Calculations with PBEsol in VASP are used to determine the pressure at which the volume per atom of Ta (bcc) equals 17.030 Å³, within 0.060 Å³. Runs can be performed at 0, 4, 8, 12 and 16 GPa, and at no other setting.

The first run, at 0 GPa, gives 17.693 Å³. It is known that pressure lowers the volume per atom. As the value was too high, the search moved to 4 GPa, and the result was 17.363 Å³. Linear estimation from the last two runs places the target near 8.0 GPa. The closest available setting, 8 GPa, gives 17.058 Å³. This lies within the tolerance of the target value, and the search ends here.